Finding the strain along [0001] under uniaxial stress that gives WSe2 (P6_3/mmc) a specified volume per atom

At which strain along [0001] under uniaxial stress does the volume per atom of WSe2 (P6_3/mmc) come to 19.1 Å³, within 0.1 Å³? Calculations with PBE+D3(BJ), carried out in VASP, are used to answer this. Calculations can be carried out only at the following settings: -4.5, -3, -1.5 and 0 %.

Starting at 0 %, the calculation gives 19.9 Å³.
It is known that stretching a crystal usually gives it more volume. As the value so far is too high, the next setting lies on the side this indicates, and the run at -3 % gives 19.4 Å³.
A linear estimate from the last two results places the target at about -4.8 %. The closest setting available, -4.5 %, gives 19.1 Å³.
This result is acceptable within the tolerance, which ends the search.

For reference, all runs are collected in the following table in the sequence in which they were made.

| strain (%) | volume per atom (Å³) |
|---|---|
| 0 | 19.9 |
| -3 | 19.4 |
| -4.5 | 19.1 |